We asked at which pressure the lattice parameter c of ZrWO5 (I4mm) reaches 9.5420 Å, to within 0.0200 Å, and answered this with PBE calculations in CP2K 2026.2. Only the settings 0, 1.5, 3, 4.5 and 6 GPa are accessible in these calculations.

At 0 GPa, the first calculation yields 9.7122 Å.

Our value is too high. We know that pressure usually shortens the lattice parameters, so the next setting to try is 1.5 GPa, and it yields 9.6260 Å.

The linear estimate based on the last two runs is about 3.0 GPa. At 3 GPa, the nearest setting available, the result is 9.5356 Å.

With this, the target of 9.5420 Å is met within the tolerance, and the search is finished after three runs.